### Selecting one of the point defects in crystals that contain indium by defect formation energy

I looked among 10 point defects in crystals that contain indium for a defect formation energy of 2.936 eV, within 0.100 eV. The defect formation energy was calculated for one candidate after another, with PET-MAD-S 1.6 in UPET.

Earlier calculations give the maximum shift of a host atom of all candidates, as listed below.

| candidate | crystal structure | defect | max. shift of a host atom (Å) |
|---|---|---|---|
| In2SbAs | P-4m2 | Sb-on-As antisite, cell of 32 atoms | 0.1 |
| Ga2InAs3 | Imm2 | In vacancy, cell of 29 atoms | 0.4 |
| AlGaIn2Sb4 | P-4m2 | In-on-Ga antisite, cell of 32 atoms | 0.1 |
| InP | rock salt | In-on-P antisite, cell of 32 atoms | 0.2 |
| Sc6InCd | P-6m2 | Cd-on-Sc antisite (site 2 of 2), cell of 24 atoms | 0.1 |
| In2Ag9Au | P4/mmm | Au interstitial, cell of 25 atoms | 1.7 |
| AlGaIn2N4 | I-4 | Al-on-In antisite (site 1 of 2), cell of 32 atoms | 0.2 |
| InTlTe2 | I4/mcm | Te interstitial, cell of 33 atoms | 1.0 |
| AlIn2SbP2 | P-3m1 | In vacancy, cell of 23 atoms | 0.4 |
| YScInN3 | P3m1 | N interstitial, cell of 25 atoms | 0.6 |

For point defects in crystals that contain indium, earlier results indicate that a larger maximum shift of a host atom mostly goes with a higher defect formation energy, and I chose the candidates with this in mind. My first calculation was for the In-on-P antisite in InP. The result is 0.603 eV. That is too low, so I turned next to a crystal with a larger maximum shift of a host atom: the Te interstitial in InTlTe2, whose maximum shift of a host atom is 1.0 Å. It gives 1.475 eV. Since the result is too low, the next candidate has a larger maximum shift of a host atom. I chose the Au interstitial in In2Ag9Au (1.7 Å), which gives 2.882 eV. This crystal meets the target of 2.936 eV, and I ended the search here.